The target is a volume per atom of 10.91 Å³ ± 0.02 Å³ for LaAlO3 (cubic perovskite). The strain along [111] under uniaxial stress is varied and each setting is evaluated with PBEsol in GPAW. Calculations are available only at the following settings: -3, -1.5, 0, +1.5 and +3 %.

The first run, at -3 %, gives 10.62 Å³. The result so far is too low. Given that stretching a crystal usually gives it more volume, -1.5 % is chosen next and yields 10.71 Å³. The linear estimate is +1.8 %. The nearest setting, +1.5 %, is calculated next and gives 10.91 Å³. The target of 10.91 Å³ is thus reached within tolerance after three runs.